We search 9 crystals that contain gallium for a minimum direct gap of 3.454 eV, with a tolerance of 0.070 eV. Candidates are calculated one by one using PBE+D3(BJ) in CP2K 2026.2. The geometries used here come from earlier relaxations with PBE. For guidance we use the mean atomic mass, which is known for all candidates:

| candidate | structure | mean atomic mass (u) |
|---|---|---|
| GaAl3N4 | Pm | 26 |
| AlGa3Sb2P2 | Pmm2 | 68 |
| AlGa5As6 | P3m1 | 69 |
| Ga2O3 | C2/m | 37 |
| Al2Ga2C3 | R-3m | 33 |
| Ga2CdO4 | spinel | 45 |
| Ga2Cd3SnO8 | Cm | 52 |
| Al8GaInP10 | Cm | 36 |
| AlGaCu2Te4 | I-4 | 92 |

The search is guided by earlier results for crystals that contain gallium: where the mean atomic mass is higher, the minimum direct gap is mostly smaller. First we calculate AlGa5As6: the minimum direct gap is 0.262 eV. We need a higher value and therefore a lower mean atomic mass. The next candidate, GaAl3N4 (26 u), yields 3.440 eV. This is the crystal the search was looking for.